This entry searches 11 crystals of space group P2/m for a volume per atom of 13.2 Å³. A deviation of 0.3 Å³ is accepted. Each candidate is calculated in turn with PBE in SIESTA 5.4.2.

The mean atomic mass of each candidate is already known. The table lists it.

```json
[
  {"candidate": "NiPtMo2", "mean atomic mass (u)": 111.42},
  {"candidate": "Zr2HfTiN4", "mean atomic mass (u)": 58.10},
  {"candidate": "TiRe7", "mean atomic mass (u)": 168.92},
  {"candidate": "CoNi3Sn4", "mean atomic mass (u)": 88.73},
  {"candidate": "Ir3WO8", "mean atomic mass (u)": 74.04},
  {"candidate": "GaInCd4O6", "mean atomic mass (u)": 60.85},
  {"candidate": "TaW3O8", "mean atomic mass (u)": 71.71},
  {"candidate": "CoNiRu2Si8", "mean atomic mass (u)": 45.37},
  {"candidate": "MgInTe2I", "mean atomic mass (u)": 104.25},
  {"candidate": "MgZn4CdO6", "mean atomic mass (u)": 41.19},
  {"candidate": "NiCu2Ag", "mean atomic mass (u)": 73.41}
]
```

Among crystals of space group P2/m, a higher mean atomic mass mostly goes with a larger volume per atom. This rule comes from earlier results. It is used to pick the next candidate.

1. The first candidate is CoNi3Sn4. Its volume per atom comes out as 17.7 Å³.
2. This is above the target. The next candidate should have a lower mean atomic mass. The choice is GaInCd4O6 (60.85 u), which gives 13.5 Å³.

This is the crystal sought. The search stops after two runs.